We go through 13 gold-doped crystals one at a time, computing the substitution energy with PBEsol in VASP, until one lands within 0.2 eV of −1.5 eV. The changes in volume per atom of the candidates come from earlier calculations and are listed below.

| candidate | crystal structure | defect | change in volume (%) |
|---|---|---|---|
| Rb2PtCl4 | P4/mmm | Au-doped, cell of 28 atoms | 0.7 |
| Co2NiS4 | spinel | Au-doped, cell of 28 atoms | 3.1 |
| Al4NiPtIrRu | Pmmm | Au-doped, cell of 32 atoms | 0.7 |
| CoNi3Si8 | Cmmm | Au-doped, cell of 24 atoms | 4.7 |
| NiPt | P4/mmm | Au-doped, cell of 32 atoms | 0.4 |
| PdTe | NiAs type | Au-doped, cell of 32 atoms | 0.9 |
| Al2CuPt | P4mm | Au-doped, cell of 32 atoms | 0.5 |
| LaMg2Al3 | P6/mmm | Au-doped, cell of 36 atoms | −1.2 |
| Y2MgC2 | P-6m2 | Au-doped, cell of 35 atoms | −0.5 |
| LiNbO3 | R3c | Au-doped, cell of 40 atoms | 2.8 |
| PdSi | Pnma | Au-doped, cell of 32 atoms | 0.9 |
| SrPd2Ge2 | I4/mmm | Au-doped, cell of 25 atoms | 0.7 |
| MgAl7 | R-3m | Au-doped, cell of 32 atoms | −1.8 |

For gold-doped crystals, earlier results link a larger change in volume per atom to a higher substitution energy in most cases. That guides which candidate comes next. We start with Au-doped SrPd2Ge2 and get 0.5 eV. Too high. We pick Au-doped LaMg2Al3 with a smaller change in volume per atom of −1.2 % and obtain −1.4 eV. The result meets the target of −1.5 eV, so this crystal is the answer.